## Search among crystals that contain iodine for a target maximum zone-centre phonon frequency without LO shift

Which of 14 crystals that contain iodine has a maximum zone-centre phonon frequency without LO shift of 199.5 cm⁻¹, within 10.0 cm⁻¹? Candidates are calculated one by one, using PBE+D3(BJ) in VASP 6.6.1. Previous calculations provide the bulk modulus for each candidate, as follows.

| candidate | structure | bulk modulus (GPa) |
|---|---|---|
| Bi2Te2ICl | P3m1 | 22.42 |
| Pb2I3Br | P3m1 | 14.03 |
| LuTlPI | R3m | 25.00 |
| InAgI4 | P2/m | 17.49 |
| CdPbI4 | R-3m | 15.49 |
| Cu2ICl | P4mm | 25.09 |
| MgCdI2Br2 | Pmm2 | 13.79 |
| BiSbI3Cl3 | P3 | 10.28 |
| Ti2IBrN2 | Pmm2 | 46.59 |
| ScNbP2I2 | Pm | 22.65 |
| CdPbI4 | P3m1 | 15.44 |
| MgI2 | R-3m | 17.52 |
| LaIO | P4/nmm | 31.96 |
| Mg2PI | R3m | 28.78 |

In crystals that contain iodine, earlier calculations show the maximum zone-centre phonon frequency without LO shift tending to be higher when the bulk modulus is higher. Candidates are chosen with this in mind. Starting with MgCdI2Br2, the maximum zone-centre phonon frequency without LO shift comes out at 312.3 cm⁻¹. Being too high, this points towards a lower bulk modulus. The candidate BiSbI3Cl3, with a bulk modulus of 10.28 GPa, gives 204.5 cm⁻¹. That identifies the crystal sought. The search is complete after two runs.